To find the biaxial strain in the (10-10) plane that gives MnFeSeS (R3m) an in-plane stress of -4.45 GPa within 0.40 GPa, I ran PBEsol calculations in the unnamed plane-wave code. We can only run the calculations at -2.4, -1.2, +1.2 and +2.4 %.

The first run, at -1.2 %, gives -2.19 GPa.

The value so far is too high. Since more stretching needs more tensile stress, the next run was -2.4 %, which gave -4.43 GPa. The result is within the tolerance. The search is finished after two runs.